Which of 14 crystals that contain antimony has an effective hole mass of 1.396 mₑ, within 0.050 mₑ? The effective hole mass is calculated with PBEsol in VASP for one candidate at a time.

The table below lists the band gap of every candidate, taken from earlier calculations.

\begin{tabular}{lrr}
\hline
candidate & structure & band gap (eV) \\
\hline
Al5SbAsP3 & Pm & 0.519 \\
Al5In2Sb5P2 & Cm & 0.370 \\
K3SbCl6 & Fm-3m & 3.262 \\
Al5Sb4P & Imm2 & 0.653 \\
Cu2BiSbS4 & Pmn2\_1 & 0.554 \\
K6NbSbSe8 & R3 & 1.429 \\
LiSbSeO & R3m & 1.269 \\
GaAlSb2 & Pm & 0.395 \\
LiSbSe2 & R-3m & 0.515 \\
Al3Ga3Sb2As3P & P31m & 0.888 \\
Ga6SbAsP4 & Pm & 0.444 \\
Li9Bi2Sb & Immm & 0.480 \\
ZrIrSb & half-Heusler & 1.433 \\
InAlSb2 & R3m & 0.401 \\
\hline
\end{tabular}

Among crystals that contain antimony, a larger band gap mostly goes with a larger effective hole mass, according to earlier results. The search uses this.

First candidate: LiSbSeO. Its effective hole mass is 0.569 mₑ. That is too low. Next comes a crystal with a larger band gap: ZrIrSb, at 1.433 eV. It gives 0.361 mₑ. The value for ZrIrSb departs from the target, against expectation from band gap. Other factors matter. The search continues. With the result too low, K3SbCl6 is chosen for its larger band gap of 3.262 eV. It yields 1.375 mₑ. This crystal satisfies the search for 1.396 mₑ. Total: three runs.